Calculations with r2SCAN in VASP 6.6.1 search 16 point defects in crystals that contain germanium for a substitution energy of 1.5 eV, within 0.2 eV, one candidate at a time. The table below collects the change in volume per atom of every candidate, taken from earlier calculations.

```
candidate    crystal structure                      defect  change in volume (%)
Si7Ge                       R3  Bi-doped, cell of 32 atoms                 2.039
Si3Ge3C2                  P3m1  Sn-doped, cell of 32 atoms                 1.689
GeSn3O8                   Immm   H-doped, cell of 24 atoms                 2.425
Si3Ge2Sn2C3               P3m1   P-doped, cell of 30 atoms                -2.713
Zr3GeO8                  I-42m   P-doped, cell of 24 atoms                 8.351
SrPd2Ge2                I4/mmm  Pt-doped, cell of 25 atoms                 0.104
ZnGeO3                     R3c  Cu-doped, cell of 40 atoms                 0.024
Ti4Si3Ge                  Fmmm  Al-doped, cell of 32 atoms                -0.227
Hf2Ge                   I4/mcm  Nb-doped, cell of 24 atoms                -0.837
Ge3As4                   I-43d  Al-doped, cell of 28 atoms                -0.080
SiGe3O8                   Cmmm   N-doped, cell of 24 atoms                 0.979
Si2Ge2SnC                 P3m1   N-doped, cell of 24 atoms                 0.407
SiGe3                    P-6m2   P-doped, cell of 32 atoms                -0.590
ZnCu2GeTe4               I-42m  Si-doped, cell of 32 atoms                -0.583
Si3Ge                    P-6m2   B-doped, cell of 32 atoms                -2.817
ZrGe3O8                   Immm  Bi-doped, cell of 24 atoms                 6.728
```

The search draws on a trend among point defects in crystals that contain germanium: in earlier results, those with a larger change in volume per atom mostly show a higher substitution energy.

First in line is Al-doped Ti4Si3Ge, with a calculated substitution energy of -0.1 eV.

Since the value is too low, the search moves to Sn-doped Si3Ge3C2, whose change in volume per atom is larger at 1.689 %. Its result is 1.4 eV.

This meets the target of 1.5 eV, so this crystal is the one sought.